## Crystals that contain titanium screened by formation energy

This search looked for a crystal among 13 crystals that contain titanium whose formation energy came to −2.7410 eV/atom within 0.1000 eV/atom, calculating each candidate in turn with MACE-MPA-0 in MACE 0.3.16.

Values of the mean nearest-neighbour distance, taken from earlier calculations, were available for all candidates and are listed below.

<table>
<tr><th>candidate</th><th>structure</th><th>mean nearest-neighbour distance (Å)</th></tr>
<tr><td>Ti2ZnAg</td><td>P4/mmm</td><td>2.799</td></tr>
<tr><td>HfTiNbN3</td><td>Cmcm</td><td>2.190</td></tr>
<tr><td>TiNbCN</td><td>P4mm</td><td>2.131</td></tr>
<tr><td>Ti3GeO8</td><td>Cmmm</td><td>1.939</td></tr>
<tr><td>TiMnBiAs</td><td>P3m1</td><td>2.639</td></tr>
<tr><td>TiAl2Ni</td><td>Heusler</td><td>2.615</td></tr>
<tr><td>TiNbC2</td><td>R-3m</td><td>2.199</td></tr>
<tr><td>YTi2AuO6</td><td>Pmn2_1</td><td>1.960</td></tr>
<tr><td>Ti3AuC</td><td>Pm-3m</td><td>2.249</td></tr>
<tr><td>Ti2TaNbCu2Ru2</td><td>Pmm2</td><td>2.625</td></tr>
<tr><td>Ti3NbN4</td><td>Pmmm</td><td>2.122</td></tr>
<tr><td>BaSrHfTiO6</td><td>P4/mmm</td><td>2.171</td></tr>
<tr><td>TiNi2Pt2Mo</td><td>Cm</td><td>2.653</td></tr>
</table>

The choice of candidates followed earlier results for crystals that contain titanium, in which a larger mean nearest-neighbour distance mostly came with a higher formation energy.

The first candidate, Ti2TaNbCu2Ru2, gave a formation energy of −0.2223 eV/atom. Since the value was above the target, the search moved to a smaller mean nearest-neighbour distance with Ti3GeO8, at 1.939 Å, which gave −2.8152 eV/atom. This crystal was the one sought, and no further candidates were examined.